Search among crystals of space group Pmm2 for a crystal with a prescribed minimum optical phonon frequency

To find a crystal among 9 crystals of space group Pmm2 with a minimum optical phonon frequency of 46 cm⁻¹ (within 4 cm⁻¹), candidates were calculated one after another at the PET-OMat-S level using UPET. Earlier calculations provide the bulk modulus for every candidate, as summarized below.

\begin{tabular}{lr}
\hline
candidate & bulk modulus (GPa) \\
\hline
Fe2Ni4PtIr & 120.43 \\
Co3Ni3Sn2 & 157.56 \\
TaNb3N4 & 324.43 \\
NbCo2Ni & 178.70 \\
InCu6Bi & 89.74 \\
TaGaCd2As4 & 51.82 \\
Zr2HfNbO8 & 166.93 \\
TiAlRu6 & 219.68 \\
GaTlAsP & 52.63 \\
\hline
\end{tabular}

In earlier results for crystals of space group Pmm2, crystals with a higher bulk modulus mostly had a higher minimum optical phonon frequency as well, which guides the selection here.

The first candidate is TiAlRu6, with a calculated minimum optical phonon frequency of 90 cm⁻¹. Being too high, this led us to a candidate with a lower bulk modulus, namely Fe2Ni4PtIr (120.43 GPa), for which the calculation gives 102 cm⁻¹. Contrary to the rule of thumb, the result for Fe2Ni4PtIr moved away from the target, which shows that the bulk modulus alone does not determine the outcome. As the result is too high, TaGaCd2As4 was taken next because of its lower bulk modulus, 51.82 GPa, and it gives 34 cm⁻¹. On a linear estimate from the two most recent results, the target corresponds to a bulk modulus near 63.93 GPa. The closest remaining candidate is GaTlAsP, at 52.63 GPa. Its result is 43 cm⁻¹. With this result, the search has found the crystal it was looking for, after four runs.